Using SevenNet-l3i5 in SevenNet, we look for the biaxial strain in the (0001) plane that brings the volume per atom of Ni6As2P (P-6) to 12.09 Å³, allowing a tolerance of 0.01 Å³. Calculations are available only at the following settings: 0, +0.75, +1.5 and +2.25 %.

At 0 %, the initial run returns 12.15 Å³. With the extreme setting already giving too high a value, the search can only proceed in one direction. The next run therefore uses +0.75 %, and the value it gives is 12.14 Å³. The direction was correct, though the step was not large enough. At +2.25 %, further on, the value is 12.05 Å³. Fitting a straight line to the last two results gives an estimate of about +1.58 %. The nearest available choice is +1.5 %, where the calculation returns 12.09 Å³. That result is close enough to the target, so no further runs are needed. In total the search took four runs.